## Selecting a crystal with a target band gap from crystals of space group I-4m2

Calculations with HSE06@PBE in GPAW are used to search 13 crystals of space group I-4m2 for one whose band gap comes to 1.18 eV, allowing a deviation of 0.20 eV, with one candidate calculated at a time. The calculations start from crystal structures that had already been relaxed with LDA.

The mean atomic mass of each candidate is already known and is listed in the table below.

```
candidate   mean atomic mass (u)
Ga3AsP2                    57.67
Al2InAs3                   65.59
ZrHfO4                     55.62
TaAlSi2O8                  32.67
HfSiGeSnO8                 43.83
TaAlO4                     45.32
In3AsP2                    80.22
Al2InSb2As                 81.20
GaTlF4                     58.35
TaNbB2O8                   35.29
Al2InSb3                   89.01
Al2GaAs3                   58.08
CsGaF4                     46.44
```

Earlier results for crystals of space group I-4m2 show that those with a higher mean atomic mass mostly have a smaller band gap, and this trend guides the choice of candidates.

The search opens with GaTlF4, for which the band gap comes to 4.39 eV. Since this is too high, a crystal with a higher mean atomic mass is taken next: In3AsP2, with a mean atomic mass of 80.22 u, which gives 1.09 eV. With this result, the crystal in question is identified as the one that was sought, after two runs in total.